We want to find the strain along [110] under uniaxial stress at which Si (diamond) has a transverse strain of 0.28 %, to within 0.05 %, using LDA in ABINIT. Runs are only possible at the following settings: -2.4, -1.2, +1.2 and +2.4 %.

The first run, at +2.4 %, gives -0.53 %. Our current value is too low. Physics points the way here: a crystal that is stretched in one direction usually shrinks across it. Following that, we moved to +1.2 % and obtained -0.26 %.

From a straight line through the previous two points, the target should lie at roughly -1.2 %. Running at the nearest setting, -1.2 %, gives 0.26 %. The result is within the tolerance, which completes the search after three runs.